Take AlIn5N6 (Cm). We change its pressure until the lattice parameter c is 8.0573 Å, within 0.0080 Å. The calculations are PBEsol, done in VASP. The catch is that runs exist for 0, 2.5, 5, 7.5 and 10 GPa and for nothing in between.

First try: 0 GPa. That gives 8.2136 Å. Right now we are too high. From physics, pressure usually shortens the lattice parameters. So the next run should use 5 GPa. That run gives 8.1288 Å. Use the last two points for a linear estimate. That gives about 9.2 GPa. The available setting nearest to it is 10 GPa, with 8.0556 Å. This meets the target 8.0573 Å within the tolerance. No more runs are needed.